Targeting a given formation energy within crystals of space group R3

Target: a formation energy of -2.10 eV/atom within 0.10 eV/atom, among 13 crystals of space group R3. Each candidate was calculated individually with PBE using the unnamed plane-wave code. Earlier calculations give the following values of the volume per atom for the candidates.

<table>
<tr><th>candidate</th><th>volume per atom (Å³)</th></tr>
<tr><td>GaFeSbAsO6</td><td>13.5</td></tr>
<tr><td>TiCo2SnO6</td><td>11.1</td></tr>
<tr><td>Mg2ZrTiS6</td><td>20.4</td></tr>
<tr><td>Ta3W4</td><td>16.9</td></tr>
<tr><td>Li2NbSbO6</td><td>10.7</td></tr>
<tr><td>LiHf2FeO6</td><td>11.7</td></tr>
<tr><td>Y3Au3SeS5</td><td>25.2</td></tr>
<tr><td>MgZnSiGeO6</td><td>9.7</td></tr>
<tr><td>Al5In4Ni6</td><td>15.8</td></tr>
<tr><td>Al7In2Ni6</td><td>14.8</td></tr>
<tr><td>K3SI</td><td>44.3</td></tr>
<tr><td>Mg2HfSiO6</td><td>10.3</td></tr>
<tr><td>SiGe7</td><td>21.5</td></tr>
</table>

Among crystals of space group R3, a larger volume per atom has mostly gone with a higher formation energy in earlier results, and the selection was made accordingly.

1. The first candidate is Al5In4Ni6, with a formation energy of -0.37 eV/atom.
2. Since the value exceeds the target, MgZnSiGeO6 was taken next because of its smaller volume per atom of 9.7 Å³. The result is -2.10 eV/atom.

For MgZnSiGeO6, the calculated value of -2.10 eV/atom meets the target, and the search ends after two runs.